The question here is which of 10 crystals of three elements has a density of 6.19 g/cm³, within 0.20 g/cm³. The density is calculated with PET-OMat-S+D3(BJ) in UPET, for one candidate at a time.

For guidance we have the mean atomic mass of each candidate, which is known in advance and given in the following table.

| candidate | structure | mean atomic mass (u) |
|---|---|---|
| Bi3TeSe2 | P-3m1 | 152 |
| TaSbO5 | I4mm | 55 |
| HgSnS3 | R-3 | 83 |
| HfTiO4 | Pmma | 48 |
| NbGaO4 | I-4m2 | 38 |
| Ga3Se2S | Cm | 67 |
| Ti3Si3N8 | R-3m | 24 |
| WMoTe4 | P-6m2 | 132 |
| TiZnN2 | P3m1 | 35 |
| Al4SbP3 | Amm2 | 40 |

Among crystals of three elements, a higher mean atomic mass has mostly gone together with a higher density in earlier results. The search makes use of this tendency. For the first candidate, TiZnN2, the density is found to be 5.54 g/cm³. As the last result is too low, we move to HfTiO4, whose mean atomic mass is higher at 48 u, and obtain 6.31 g/cm³. The value lies within the tolerance, so this is the crystal the search was meant to find.